For SnPb2S3 (Immm), we vary the biaxial strain in the (001) plane and calculate the volume per atom with PBEsol in VASP until it meets 26.0 Å³, within 0.1 Å³. Our setup supports runs at 0, +1.5, +3 and +4.5 % only.

At 0 %, the first calculation yields 25.0 Å³. The current result is too low, and stretching a crystal usually gives it more volume. The next run therefore uses +3 % and yields 25.9 Å³. This lies within the tolerance of the target, so the search ends here.